### Finding a crystal with a set elastic constant C33 among crystals of space group P4/mmm that contain silver

This section searches 14 crystals of space group P4/mmm that contain silver for an elastic constant C33 of 170.7 GPa, within 8.0 GPa. Each candidate is calculated in turn with MACE-MPA-0 in MACE 0.3.16. Earlier calculations give the volume per atom for every candidate. They are listed below.

| candidate | volume per atom (Å³) |
|---|---|
| MnCuAg2 | 15.957 |
| TiAl2Ag | 15.918 |
| Ti2ZnAg | 16.492 |
| LaHf2AgO6 | 13.867 |
| V3Zn8Ag | 14.515 |
| InAgO | 17.281 |
| Al2CoAg | 13.801 |
| NiAgPt2 | 14.964 |
| AgPd2Sn | 17.502 |
| Ag6IClO2 | 19.106 |
| Cd2AgCCl | 19.275 |
| LaTi2AgO6 | 12.064 |
| InNi2Ag | 14.779 |
| Co2AgW | 13.380 |

Within crystals of space group P4/mmm that contain silver, the elastic constant C33 is mostly lower where the volume per atom is larger. This rule from earlier results directs the search.

The first candidate is LaHf2AgO6. Its elastic constant C33 comes out as 328.9 GPa. The value is above the target. The next candidate should have a larger volume per atom. Ag6IClO2 has 19.106 Å³, and it gives 81.6 GPa. A straight line through the last two results puts the target at a volume per atom of about 17.218 Å³. Among the remaining candidates, InAgO comes nearest, at 17.281 Å³. It gives 143.6 GPa. A linear estimate gives about 16.483 Å³ for the volume per atom. Among the remaining crystals, Ti2ZnAg at 16.492 Å³ is nearest. It gives 158.3 GPa. A linear estimate from the last two results gives a volume per atom of about 15.826 Å³. The closest remaining candidate is TiAl2Ag, with 15.918 Å³. Its result is 171.9 GPa. This value is close enough to the target. No further crystal is checked.